For ZrHf2Se5S (Cm), we want the share of Se replaced by Te that gives a mean nearest-neighbour distance of 2.6290 Å within 0.0050 Å. Calculations with r2SCAN+D3(BJ) in VASP 6.6.1 settle this. Keep in mind that runs can be done only at 0, 20, 60, 80 and 100 %.

We start at 100 % and obtain 2.7563 Å. An extreme setting was used first, and the result was too high. The remaining candidates all lie on one side of it. Next is 80 %, with a result of 2.7080 Å. From the last two runs, a linear estimate places the target at about 47 %. At 60 %, the nearest available setting, we obtain 2.6780 Å. A straight line through the two latest results hits the target at about 27 %. The closest setting is 20 %, with a result of 2.6423 Å. A linear estimate from the last two runs puts the target near 5 %. We run at 0 %, the closest setting available, and get 2.6194 Å. There is no setting that works here. The target of 2.6290 Å falls between the results for 0 % and 20 %, two neighbouring settings, and both miss it by more than the tolerance. 0 % is nearer, at 2.6194 Å. A straight-line estimate gives about 8 %.